### Finding the biaxial strain in the (111) plane at which AlN (zinc blende) reaches a target minimum direct gap

For AlN (zinc blende), a minimum direct gap of 3.60 eV is wanted, within 0.03 eV. The biaxial strain in the (111) plane that gives it is found from PW91 calculations in VASP. Runs are possible only at -2, -1, 0, +1 and +2 %.

First, 0 % is tried. It gives 4.04 eV.

This is too high. From one run, the direction is not known. So a second run is made at -2 %. It gives 4.23 eV.

The direction was wrong. A run on the other side, at +2 %, gives 3.60 eV.

The tolerance is met, so no further runs are needed.